The biaxial strain in the (001) plane at which the band gap of LaTa2AlS8 (Cm) reaches 1.80 eV, within 0.01 eV, is sought by calculations with HSE06@PBE in GPAW. The calculations were performed on structures relaxed in advance with PBE. No settings other than -3, -2, -1 and 0 % can be used for runs.

A value of 1.89 eV results from the initial run at 0 %. The first run was made at one end of the available settings, and its value was too high. Only settings on one side remain, so -1 % was run next. It gave 1.85 eV.

A straight line through the last two runs reaches the target at about -2.3 %. The nearest available setting, -2 %, gives 1.82 eV. The last two runs, joined by a straight line, point to about -2.7 %. The nearest setting that can be used is -3 %, where 1.80 eV is found. With this, 1.80 eV is reached within the tolerance, and no further setting is tried.

The runs are summarized in the following table in order of execution.

| strain (%) | band gap (eV) |
|---|---|
| 0 | 1.89 |
| -1 | 1.85 |
| -2 | 1.82 |
| -3 | 1.80 |